Using PET-OMAD-S in UPET, we searched for the biaxial strain in the (001) plane at which CoNiGe2 (Pmn2_1) has an in-plane stress of 1.9 GPa, within 0.4 GPa. Only -2, -1, +1 and +2 % are available as settings for the runs.

The run at −1 % gives −2.1 GPa. The current result is too low. Because more stretching needs more tensile stress, the search moved to +2 %, which gave 3.6 GPa.

A straight line through the last two runs points to about +1.1 %. The run at +1 %, the nearest setting, gives 1.9 GPa. This lies within the tolerance, which ends the search after three runs.